Search among crystals of space group Pmma for a given transverse speed of sound

Sought: a crystal, out of 8 crystals of space group Pmma, whose transverse speed of sound is within 0.1 km/s of 2.7 km/s. Method: r2SCAN. Program: VASP 6.6.1. One candidate per run.

The mean nearest-neighbour distance of each candidate, known from earlier calculations, is listed below.

| candidate | mean nearest-neighbour distance (Å) |
|---|---|
| PtW | 2.741 |
| OsRe | 2.694 |
| SiGe | 2.387 |
| NbPt | 2.784 |
| MgCd | 3.032 |
| ScTi | 2.931 |
| GeSn | 2.599 |
| TaPt | 2.789 |

The selection uses a trend seen in earlier results for crystals of space group Pmma: a larger mean nearest-neighbour distance mostly comes with a lower transverse speed of sound.

1. The search begins with TaPt, for which the calculated transverse speed of sound is 2.3 km/s.
2. This is too low, so a crystal with a smaller mean nearest-neighbour distance is next: OsRe, with a mean nearest-neighbour distance of 2.694 Å. It gives 3.4 km/s.
3. From the last two results, a linear estimate places the target at a mean nearest-neighbour distance of about 2.754 Å. The candidate nearest to this is PtW, with a mean nearest-neighbour distance of 2.741 Å. It gives 2.8 km/s.

This crystal satisfies the tolerance for the target value 2.7 km/s, which ends the search after three runs.